We look for the share of Sn replaced by Pb at which the density of CsSnI3 (P4/mbm) reaches 4.86 g/cm³, within 0.02 g/cm³, and answer this with PET-MAD-S 1.6 calculations in UPET 0.3.1. We restrict the search to 0, 25, 50, 75 and 100 %, since the setup allows runs at these settings only.

Our first run uses 50 % and returns 4.65 g/cm³.

Since the value is too low and one point gives no direction, we make a second run at 100 %. It yields 4.86 g/cm³. That meets the tolerance, and the search for 4.86 g/cm³ ends here.